We have 10 crystals that contain nitrogen, and we want to find one with a density of states near the Fermi level of 0.278 states/eV per atom, within 0.010 states/eV per atom. The density of states near the Fermi level is calculated with TPSS in VASP 6.6.1, one candidate at a time. Before these calculations, the crystal structures had been relaxed with rev-vdW-DF2. The table below lists the mean atomic mass of each candidate, which is already known:

```
candidate	mean atomic mass (u)
In2PN (P-3m1)	68.7
BSbN2 (P-6m2)	40.1
Ga2PN (P-3m1)	46.1
Al2PN (P-3m1)	24.7
InCdH2N (P-6m2)	48.7
AlB4SbN4 (Cm)	24.8
AlBPN (P3m1)	20.7
InBN2 (P-6m2)	38.4
InBPN (P3m1)	42.7
B2PN (P-3m1)	16.7
```

When we choose among the candidates, a pattern from earlier results helps. In crystals that contain nitrogen, those with a higher mean atomic mass mostly also have a higher density of states near the Fermi level. We start with BSbN2, whose density of states near the Fermi level comes out as 0.455 states/eV per atom. The result is above the target. Moving to a lower mean atomic mass leads to B2PN, whose mean atomic mass is 16.7 u. The calculation gives 0.281 states/eV per atom. We can stop here: this crystal meets the target of 0.278 states/eV per atom.